Runs with CHGNet 0.3.0 in the chgnet package search for the biaxial strain in its plane that brings the film height of ZrHfTe2Se2 (single layer) to 3.323 Å, within 0.010 Å. Runs are possible only at -1.5, 0, +1.5 and +3 %.

At 0 %, the first result is 3.397 Å. Above target. A second run at +3 % is needed to see the direction, and it gives 3.238 Å. A straight line through the last two runs reaches the target near +1.4 %. The nearest available setting is +1.5 %, which gives 3.319 Å. This lies within the tolerance. Done in three runs.